# Sifting through crystals that contain silicon in pursuit of a given mean nearest-neighbour distance

Which of 14 crystals that contain silicon has a mean nearest-neighbour distance of 2.485 Å, to within 0.030 Å? To find out, the mean nearest-neighbour distance is calculated for one candidate at a time with PBEsol in Quantum ESPRESSO 7.5. The mean atomic mass of each candidate is already known, and is listed below.

```
candidate          mean atomic mass (u)
SrAg2Si2 (I4/mmm)                  71.9
SiS2 (Pa-3)                        30.7
ZrHfSi2O8 (C222)                   37.8
CoNi3Si3Ge (Pm)                    49.0
TiSiCO6 (P2)                       20.4
ZrBeSi (P6_3/mmc)                  42.8
MgSiO3 (Pnma)                      20.1
TiCo2IrSi4 (Pm)                    58.8
TiSi2C3 (I-4m2)                    23.3
TiSi (Cmmm)                        38.0
Hf6AlSiC4 (P-6m2)                  97.8
GaCuSiSe4 (I-4)                    68.2
Ba3SrSi8 (Cmmm)                    60.4
NbSiC2 (P3m1)                      36.3
```

Looking at earlier results for crystals that contain silicon, a higher mean atomic mass generally comes with a larger mean nearest-neighbour distance. This trend, limited to crystals that contain silicon, shapes the search.

The search opens with CoNi3Si3Ge, and the result is 2.266 Å. Too low, so we turn to a higher mean atomic mass, choosing GaCuSiSe4 (68.2 u), which gives 2.331 Å. The last result is too low. Going to a higher mean atomic mass means SrAg2Si2, with 71.9 u, and its result is 2.629 Å. The search ends here without a match. Judging by the results so far and the rule that steered the search, the crystal we are after should have a mean atomic mass between 68.2 u and 71.9 u, yet none of the candidates still untried falls in that window. The nearest result came from SrAg2Si2, at 2.629 Å.